The task: among 12 crystals of space group I4/m, find one with a mean nearest-neighbour distance of 2.18 Å, within 0.02 Å. Each candidate is calculated in turn with r2SCAN in VASP. Each candidate comes with a known mean atomic mass:

<table>
<tr><th>candidate</th><th>mean atomic mass (u)</th></tr>
<tr><td>Ca2ZnMoO6</td><td>33.7</td></tr>
<tr><td>Hf5CN4</td><td>96.0</td></tr>
<tr><td>Sr2HfTaO6</td><td>63.1</td></tr>
<tr><td>AlCu4</td><td>56.2</td></tr>
<tr><td>Sr2ZnMoO6</td><td>43.3</td></tr>
<tr><td>Sr2NiSeO6</td><td>40.9</td></tr>
<tr><td>Nb5Se4</td><td>86.7</td></tr>
<tr><td>Sr2ZrSnO6</td><td>48.1</td></tr>
<tr><td>AlNi4</td><td>52.4</td></tr>
<tr><td>ZrTiPb2O6</td><td>64.9</td></tr>
<tr><td>Ga2InAgS4</td><td>61.3</td></tr>
<tr><td>NiPt4</td><td>167.8</td></tr>
</table>

For crystals of space group I4/m, earlier results help. When the mean atomic mass is higher, the mean nearest-neighbour distance is mostly larger as well. The choice follows this trend. First up: Ga2InAgS4, with a mean nearest-neighbour distance of 2.43 Å. That is too high. So a crystal with a lower mean atomic mass comes next: Ca2ZnMoO6, whose mean atomic mass is 33.7 u. It gives 2.02 Å. Linear estimate: mean atomic mass near 44.5 u. Of the remaining crystals, Sr2ZnMoO6 is closest (43.3 u). The calculation gives 2.07 Å. This falls short. A higher mean atomic mass should help, so AlCu4 is tried. Its mean atomic mass is 56.2 u, its result 2.56 Å. By a straight line through the last two points, the target needs a mean atomic mass near 46.2 u. Sr2ZrSnO6 is closest, at 48.1 u, and gives 2.17 Å. This is within the tolerance. It is the crystal we were looking for.